The aim is to find which of 11 crystals of space group I4/m has a minimum direct gap of 0.5 eV, within 0.1 eV, calculating one candidate at a time with PBEsol in VASP.

Each candidate's formation energy, taken from earlier calculations, appears in the following table.

| candidate | formation energy (eV/atom) |
|---|---|
| Sr2PtTeO6 | -1.7690 |
| SnS2 | -0.3441 |
| Sc4AlN5 | -1.8728 |
| Sr2HfPbO6 | -2.6492 |
| ZnGa2GeO6 | -1.2797 |
| Ba2SnPbO6 | -2.0756 |
| Mg2ZrHfO6 | -2.9201 |
| La2ScAlO6 | -3.5231 |
| Ba2HfPbO6 | -2.6732 |
| Ca2HfPbO6 | -2.5908 |
| Ca2ScVO6 | -3.0597 |

For crystals of space group I4/m, earlier results indicate that minimum direct gap mostly falls where formation energy is higher. The search uses this to pick candidates.

The search begins with Sr2HfPbO6, which gives 2.4 eV. Since the result is too high, ZnGa2GeO6 is chosen next for its higher formation energy of -1.2797 eV/atom, and it gives 0.5 eV. This crystal is the one that was looked for, and the search ends here.